# Crystals of space group Cm: finding a crystal by its shear modulus

Which of these 10 crystals of space group Cm reaches a shear modulus of 58.3 GPa? A miss of up to 2.0 GPa is allowed. We compute the shear modulus of one candidate after another, using MACE-MPA-0 in MACE.

From earlier calculations we have the mean nearest-neighbour distance of all candidates. The table lists them.

```
candidate    mean nearest-neighbour distance (Å)
MgCo5O6                                    1.995
HfSiN2O                                    1.774
Zn4Cd2Te3S3                                2.495
Sb4Te5Se                                   2.995
Al3In2SbAs4                                2.530
SiGe7Sn2                                   2.485
TaNb3VN5                                   2.169
LaTa2AlO8                                  1.933
TaSi3Ge2C2                                 2.051
La4S5O                                     2.682
```

We use a rule from earlier results for crystals of space group Cm. A larger mean nearest-neighbour distance usually comes with a lower shear modulus. This guides the choice. The first candidate is TaSi3Ge2C2. Its shear modulus comes out at 45.5 GPa. This is below the target. Next comes LaTa2AlO8, whose mean nearest-neighbour distance is smaller: 1.933 Å. It gives 24.6 GPa. Against the rule of thumb, LaTa2AlO8 takes us further from the target. The mean nearest-neighbour distance is clearly not the only factor. We keep going. A smaller mean nearest-neighbour distance should bring the value up. So we try HfSiN2O, at 1.774 Å. The result is 58.7 GPa. This crystal meets the target of 58.3 GPa. The search is complete.